Using PBE in VASP, I searched for the pressure that gives BaMgSe2 (R-3m) a maximum zone-centre phonon frequency without LO shift of 247 cm⁻¹, within 1 cm⁻¹. My calculations cover 0, 2, 4 and 6 GPa and nothing else.

I start at 0 GPa, which gives 227 cm⁻¹. The first run uses the setting at one end of the range and gives a value that is too low. Only settings on one side remain, so 2 GPa comes next. It gives 237 cm⁻¹. Drawing a straight line through the last two results, I expect the target at about 4.0 GPa. At 4 GPa, the nearest setting, I get 247 cm⁻¹. This falls within the tolerance, so I ended the search.